Searching among crystals of space group I-42m for a given formation energy

Among 11 crystals of space group I-42m, we look for one whose formation energy is -2.05 eV/atom, allowing 0.10 eV/atom. Each candidate's formation energy is calculated in turn using MACE-MPA-0 in MACE.

For reference, the table lists the volume per atom of each candidate, taken from earlier calculations.

| candidate | volume per atom (Å³) |
|---|---|
| Zr2HfGeO8 | 11.26 |
| In4SbAs3 | 31.26 |
| LaSc2BiO6 | 13.45 |
| ScGaCu2S4 | 20.31 |
| KScZr2O6 | 13.35 |
| LaSn2O6 | 14.82 |
| CaCu2SnSe4 | 26.44 |
| SrEuTi2O6 | 12.23 |
| BaCaTi2O6 | 12.39 |
| ZrGe3O8 | 10.51 |
| BaNbAl2O6 | 11.08 |

Among crystals of space group I-42m, a larger volume per atom has mostly gone together with a higher formation energy in earlier results. This trend, which we apply only within crystals of space group I-42m, guides our choice.

Beginning with SrEuTi2O6, we find a formation energy of -3.30 eV/atom. Since the result is below the target, we turn to a crystal with a larger volume per atom, namely LaSn2O6 (14.82 Å³). It gives -2.02 eV/atom. We have therefore found the crystal in question and can stop here.